Searching crystals of space group P4/nmm for a given mean nearest-neighbour distance

This section looks for one among 15 crystals of space group P4/nmm with a mean nearest-neighbour distance of 1.65 Å, within 0.05 Å. Candidates are calculated one at a time with SevenNet-l3i5+D3(BJ) in SevenNet. The table below lists the mean atomic mass of each candidate. These values are already known.

| candidate | mean atomic mass (u) |
|---|---|
| YIO | 77.3 |
| ZnSnO2 | 54.0 |
| Na2InH4ClO4 | 22.0 |
| NbPO5 | 29.1 |
| RbNaO | 41.5 |
| LaBiSe2O | 104.4 |
| LaClO | 63.5 |
| LaCuSeO | 74.4 |
| BaLiTeF | 72.7 |
| LiHO | 8.0 |
| BaZnAsF | 74.2 |
| TaPO5 | 41.7 |
| SbBrO | 72.6 |
| BaClF | 63.9 |
| BaCdAsF | 85.9 |

Earlier results for crystals of space group P4/nmm show that those with a higher mean atomic mass mostly have a larger mean nearest-neighbour distance. This guides the choice.

First, BaCdAsF is calculated. The result is 2.74 Å. The value is too high. So the search moves to a lower mean atomic mass. The next candidate is NbPO5 (29.1 u), which gives 1.61 Å. This crystal is the one sought. The search took two runs.